Search for the biaxial strain in the (0001) plane that gives GaInP2 (R3m) a target strain normal to the plane

At which biaxial strain in the (0001) plane does GaInP2 (R3m) have a strain normal to the plane of -0.9 %? A deviation of up to 0.1 % is accepted. The search uses PBE calculations run in VASP. Calculations can be performed at -2, -1, +1 and +2 % and at no other setting.

The first run is made at +1 %. It gives -0.5 %. The current value is too high. It is known that a crystal that is stretched in a plane usually gets thinner across it. The next setting is chosen on that basis. The run uses +2 %. It gives -0.9 %. This lies within the tolerance. The search ends after two runs.